Dependence of the density of BAs (wurtzite) on biaxial strain in the (0001) plane

We determine the biaxial strain in the (0001) plane at which the density of BAs (wurtzite) reaches 5.32 g/cm³, within 0.02 g/cm³, using r2SCAN calculations in GPAW. Calculations are available only at -2.4, -1.2, 0, +1.2 and +2.4 %.

Starting at 0 %, we obtain 5.20 g/cm³.

It is known that stretching a crystal usually lowers its density. As the result was too low, the search moved to -2.4 % and obtained 5.44 g/cm³.

A straight line through the two most recent points meets the target near -1.2 %. The run at -1.2 %, the nearest possible setting, yields 5.32 g/cm³.

The search ends at -1.2 %, where the result, 5.32 g/cm³, agrees with 5.32 g/cm³ within the tolerance.